Which of the crystals that contain calcium has the wanted volume per atom?

We have 10 crystals that contain calcium and want one with a volume per atom of 29.8 Å³, within 0.7 Å³. The volume per atom is calculated for one candidate at a time, with PBEsol using SIESTA 5.4.2. For each candidate we already know the mean atomic mass, as the following table shows.

| candidate | mean atomic mass (u) |
|---|---|
| Ca2N (R-3m) | 31.4 |
| K2Ca2SbAs (P4mm) | 59.2 |
| Sr2CaMoO6 (Fm-3m) | 40.7 |
| CaMg2Bi2 (P-3m1) | 101.3 |
| Ca2TaAlO6 (Fm-3m) | 38.4 |
| CaCdF4 (R-3m) | 38.1 |
| Ca2CoCl2O2 (I4/mmm) | 34.6 |
| CaCu2Si2 (I4/mmm) | 44.7 |
| CaPbP (P-6m2) | 92.8 |
| CaAu2Si2 (I4/mmm) | 98.0 |

Since earlier results for crystals that contain calcium show that a higher mean atomic mass mostly goes with a larger volume per atom, we can use the mean atomic mass to guide the choice.

The first candidate is CaCu2Si2, with a volume per atom of 15.9 Å³. That is too low, so the next candidate should have a higher mean atomic mass: CaPbP, at 92.8 u. It gives 26.3 Å³. Below the target: a higher mean atomic mass is needed, and CaMg2Bi2, at 101.3 u, gives 29.8 Å³. That is close enough to 29.8 Å³, and the search ends with this crystal.